Problem: at which pressure does the Grüneisen parameter of ZnO (zinc blende) reach 0.40, to within 0.02? We answer this with PBEsol calculations in Quantum ESPRESSO 7.5. Keep in mind that calculations are available only at 0, 1.5, 3 and 6 GPa, so the answer has to be one of these settings.

At 0 GPa, the first calculation yields 0.49. Result of the first run, at an extreme setting: too high. Settings on one side are therefore excluded, and 1.5 GPa is run next. It gives 0.41. The result lies within the tolerance, and we are done.